**A search among crystals that contain silicon for a prescribed minimum direct gap**

This search examines 12 crystals that contain silicon for a minimum direct gap of 4.51 eV, with a tolerance of 0.20 eV. Each candidate is calculated individually with r2SCAN, using GPAW 26.7.0. The calculations were performed on structures that had been relaxed with LDA beforehand. As a basis for the selection, the table lists the previously known mean atomic mass of each candidate.

```
candidate	mean atomic mass (u)
Si3Ge (P3m1)	39.2
TiSiO4 (Cmmm)	23.3
RuSi (P2_13)	64.6
SiGeO4 (Cmmm)	27.5
SnSiO4 (Cmmm)	35.1
Si2GeN4 (P2_1/m)	26.4
Li8SiO6 (P6_3cm)	12.0
TiSiC2 (P6_3mc)	25.0
SiO2 (rutile)	20.0
SiGe2 (Pmn2_1)	57.8
HfSiO4 (I-4m2)	45.1
MgSiO3 (R-3)	20.1
```

Earlier results for crystals that contain silicon show that those with a higher mean atomic mass mostly have a smaller minimum direct gap. This guides the choice of candidates.

Starting with MgSiO3, one obtains a minimum direct gap of 7.45 eV.

As the result exceeds the target, the next candidate should have a higher mean atomic mass. Si3Ge, at 39.2 u, is chosen and yields 1.07 eV.

A linear estimate from the last two results places the target near a mean atomic mass of 28.9 u. The nearest remaining candidate is SiGeO4, with 27.5 u, which yields 4.15 eV.

According to a linear estimate based on the last two results, the target corresponds to a mean atomic mass of about 26.1 u. Si2GeN4, at 26.4 u, is the closest candidate remaining and gives 4.64 eV.

The search among the crystals is therefore complete, with this crystal meeting the target of 4.51 eV.